Which of the crystals of four elements has the wanted formation energy

We look for a crystal with a formation energy of −1.7414 eV/atom within 0.1000 eV/atom among 13 crystals of four elements. Each candidate gets its own PBEsol calculation in VASP 6.6.1.

The table below lists the mean nearest-neighbour distance for each candidate, taken from earlier calculations.

\begin{tabular}{lr}
\hline
candidate & mean nearest-neighbour distance (Å) \\
\hline
Ba2GePbF12 (C2/m) & 2.05 \\
Al4SbAs2N (Pmm2) & 2.31 \\
CoPd3Si3Ge (Pm) & 2.37 \\
La2LuAlO6 (C2/m) & 2.03 \\
Hg3SnTe2Se2 (Pmmm) & 2.93 \\
Li2CoGeO4 (P2/m) & 1.97 \\
CsRbPt3S4 (Fmm2) & 2.62 \\
ZrTa5NiGe2 (Amm2) & 2.61 \\
SiGe2SnO8 (Pmmm) & 1.88 \\
Mg2Zn3SeS4 (R3m) & 2.36 \\
CoNi2RuGe4 (Pm) & 2.36 \\
GaInAg2O4 (P-3m1) & 2.07 \\
CaZr2PbO6 (R3m) & 2.10 \\
\hline
\end{tabular}

We let earlier results guide the choice: for crystals of four elements, the formation energy is mostly higher where the mean nearest-neighbour distance is larger. First we compute Al4SbAs2N and find a formation energy of −0.3202 eV/atom. Too high, so we turn to a smaller mean nearest-neighbour distance and pick Li2CoGeO4 (1.97 Å). The result is −1.6820 eV/atom. The result satisfies the target −1.7414 eV/atom, so the search ends here. It takes two runs.